The strain along [0001] under uniaxial stress is to be found at which Si3Sn (R3m) has a transverse strain of 0.81 %, within 0.08 %. Calculations are done with GFN1-xTB in tblite 0.8.0. Only the settings -3, -1.5, +1.5 and +3 % can be used for runs.

The first run is made at +3 %. Result: -0.86 %. So far the result is too low. It is known that a crystal that is stretched in one direction usually shrinks across it. The next setting was therefore -1.5 %, which gave 0.41 %. A straight line through the last two runs reaches the target at about -2.9 %. The nearest available setting, -3 %, gives 0.82 %. With this, the target of 0.81 % is matched within the tolerance. The search ends here.